The objective is an in-plane stress of 4.4 GPa for Hf5Nb3C8 (P4/mmm), to within 0.9 GPa, by adjusting the biaxial strain in the (100) plane. Each run is a PBEsol calculation in VASP. Calculations are available only at the following settings: -1.5, -0.75, +0.75 and +1.5 %.

The search begins at -0.75 %, which gives -4.6 GPa. At this stage the result is too low. It is known that more stretching needs more tensile stress. The search therefore moves to +0.75 %, where the value is 4.4 GPa. This is within the tolerance of the target, and the search ends.